**Identification of a crystal with a specified volume per atom among crystals of three elements**

This search concerns 11 crystals of three elements, of which one with a volume per atom within 0.40 Å³ of 19.07 Å³ is to be found. Each candidate is evaluated separately in VASP with PBEsol. The candidates and their previously known mean atomic masses are as follows.

| candidate | structure | mean atomic mass (u) |
|---|---|---|
| Ta6AgAu | Pm-3 | 173.82 |
| Sr4Sb2O | I4/mmm | 87.14 |
| ZnSiO3 | Imm2 | 28.29 |
| Ga5InP6 | Pmm2 | 54.11 |
| MgSb2O6 | P-42_1m | 40.42 |
| NbMnSi | P-62m | 58.64 |
| BaPtSi3 | I4mm | 83.33 |
| Ni3Mo2P | P6_3/mmc | 66.49 |
| Ga7InP8 | P3m1 | 53.17 |
| Cu7Ag2Pd3 | P-4m2 | 81.65 |
| Sr3VO4 | Pm-3m | 47.22 |

The choice of candidates is guided by earlier results for crystals of three elements, in which a higher mean atomic mass mostly goes with a larger volume per atom. The search begins with NbMnSi, giving 13.39 Å³. Being below the target, the result points to a higher mean atomic mass. For Sr4Sb2O (mean atomic mass 87.14 u), the calculation gave 29.81 Å³. Joining the last two results by a straight line, the target corresponds to a mean atomic mass of approximately 68.50 u. The calculation for Ni3Mo2P, the nearest remaining candidate at 66.49 u, gave 11.67 Å³. A straight line through the last two results put the target at a mean atomic mass of about 74.91 u. Of the remaining candidates, Cu7Ag2Pd3 came nearest (81.65 u) and gave 13.11 Å³. As the last result is too low, BaPtSi3, with a higher mean atomic mass (83.33 u), was calculated next and gave 19.17 Å³. With this result inside the tolerance, the search among the crystals was concluded after five runs.